This search determines the biaxial strain in the (100) plane that brings the volume per atom of WMoSe4 (Pmma) to 20.07 Å³ (tolerance 0.05 Å³). Each run is a PBE+D3(BJ) calculation in GPAW 26.7.0. Runs are available only at 0, +1, +2 and +3 %.

At 0 %, the starting point, the result is 19.75 Å³. The result so far is too low. Since stretching a crystal usually gives it more volume, the next run uses +1 %, which gives 20.07 Å³. This is within the tolerance, and the search ends.